### Finding the biaxial strain in the (0001) plane at which Ge3Sn (P3m1) attains a chosen volume per atom

Using PBEsol+SOC in VASP 6.6.1, I searched for the biaxial strain in the (0001) plane at which the calculated volume per atom of Ge3Sn (P3m1) equals 26.63 Å³ to within 0.05 Å³. Calculations can be carried out only at the following settings: -0.8, 0, +0.8 and +1.6 %.

The first run, at 0 %, gave 25.93 Å³. Given that stretching a crystal usually gives it more volume, and that the value so far was too low, the appropriate next setting was +1.6 %. At this setting I found 26.61 Å³. This lies within the tolerance around the target of 26.63 Å³, so I ended the search after two runs.